## Tuning the density of HfTiSnPbO6 (F-43m) by pressure

At which pressure does the density of HfTiSnPbO6 (F-43m) reach 8.636 g/cm³, within 0.020 g/cm³? We answer this with PBEsol calculations in VASP. Only the settings 0, 3, 6 and 9 GPa are available, so the search is limited to these values.

The search opens with a run at 0 GPa, which gives 8.391 g/cm³.

The value so far is too low. Since pressure raises the density, we move to 6 GPa, which gives 8.648 g/cm³.

That is within the tolerance, and the search ends after two runs.